Ba2SrTi3O9 (P4mm): finding the biaxial strain in the (001) plane that gives the wanted minimum direct gap

At which biaxial strain in the (001) plane does the minimum direct gap of Ba2SrTi3O9 (P4mm) come to 2.07 eV, within 0.02 eV? We run LDA calculations in VASP 6.6.1 to find out. At present the workflow accepts just the settings -0.8, 0, +0.8 and +1.6 %.

Our first run uses +1.6 % and returns 1.88 eV. Because the first run starts at the end of the available range and falls short of the target, the search continues only on the remaining side. Setting 0 % follows and yields 2.02 eV. A linear estimate from the last two runs puts the target near -0.57 %. We run the nearest available setting, -0.8 %, and get 2.13 eV. The target of 2.07 eV lies between the results for -0.8 % and 0 %, two neighbouring settings, but neither result falls within the tolerance. The closest is 0 %, with 2.02 eV. A straight line between the two results reaches the target at about -0.36 %.